**Finding a wanted transverse speed of sound among crystals that contain chlorine**

We search 15 crystals that contain chlorine for one with a transverse speed of sound of 2.4 km/s to within 0.1 km/s, running SevenNet-l3i5+D3(BJ) calculations in SevenNet 0.13.0 one candidate at a time. Here is the volume per atom of each candidate, as found in earlier calculations.

| candidate | volume per atom (Å³) |
|---|---|
| Cs3CdCl5 (I4/mcm) | 35.721 |
| Hg3BiSbS2Cl8 (Cm) | 26.576 |
| KCdCClO3 (P-6m2) | 16.605 |
| Cd3Bi2S2Cl8 (C2/m) | 26.229 |
| Cs3MgCl5 (I4/mcm) | 34.729 |
| Be2InN2Cl (P-6m2) | 10.873 |
| BaGaBCl2O3 (P6_3/m) | 16.776 |
| BaSr3Cl4F4 (I4mm) | 20.767 |
| Li2BiCl5 (I4/m) | 23.907 |
| Mg3Bi2S2Cl8 (C2/m) | 24.554 |
| Ba3SrCl4F4 (I4mm) | 22.641 |
| BaSrCl2F2 (Imma) | 21.750 |
| ScBe2N2Cl (P-6m2) | 10.118 |
| LiBiSCl2 (Cmcm) | 21.297 |
| Na5Cl4F (I4/mmm) | 21.949 |

Earlier results for crystals that contain chlorine show that those with a larger volume per atom mostly have a lower transverse speed of sound. We use this to guide the choice. First up is Mg3Bi2S2Cl8. Its transverse speed of sound is 1.7 km/s. With the result below the target, the next choice is BaSr3Cl4F4, which has a smaller volume per atom of 20.767 Å³. Its result is 2.3 km/s. This crystal is the one we were looking for, and the search stops here.